### Screening films that contain gallium for a target band gap

Among 17 films that contain gallium, we look for a band gap of 1.71 eV, allowing 0.10 eV. Candidates are calculated one after another with PBEsol in Quantum ESPRESSO. From earlier calculations, the candidates have the following values of mean nearest-neighbour distance.

| candidate | crystal structure | film | mean nearest-neighbour distance (Å) |
|---|---|---|---|
| Sc2Al5Ga3N10(11-20) | – | 8 Å, Sc at the surface | 1.88 |
| Li2AlGaO4(010) | C2/m | 7.1 Å | 1.90 |
| AlGa3As2P2(010) | Cm | 3.9 Å | 2.32 |
| MgScGaO4(11-20) | R3m | 8.2 Å | 1.93 |
| ScGaN2(100) | Pmn2_1 | 6.7 Å | 1.92 |
| Ga3Sb2As(100) | I-4m2 | 4.2 Å | 2.51 |
| Sc2GaN3(10-10) | P-3m1 | 8.1 Å | 2.02 |
| GaBi(001) | P4/nmm | 9.4 Å | 2.89 |
| GaInP2(11-20) | P3m1 | 4.0 Å | 2.34 |
| AlGaO3(100) | C2/m | 17.5 Å | 1.85 |
| LaGaO3(11-20) | R-3c | 8.3 Å | 2.02 |
| NbGaO4(001) | C2/m | 12.6 Å | 1.88 |
| AlGaInP3(010) | Cm | 5.9 Å | 2.37 |
| GaInAsN(11-20) | P3m1 | 3.8 Å | 2.03 |
| ScGaO3(10-10) | P6_3/mmc | 5.7 Å | 1.94 |
| ScGaInN3(11-20) | P3m1 | 7.9 Å | 2.11 |
| GaInBi2(11-20) | P3m1 | 6.9 Å | 2.78 |

Since earlier results for films that contain gallium mostly pair a larger mean nearest-neighbour distance with a smaller band gap, we choose candidates accordingly. The first candidate is Ga3Sb2As(100), with a band gap of 0.74 eV. Since the value falls short, we try AlGa3As2P2(010), whose mean nearest-neighbour distance is smaller at 2.32 Å. It gives 1.72 eV. This is the crystal we were after, which completes the search.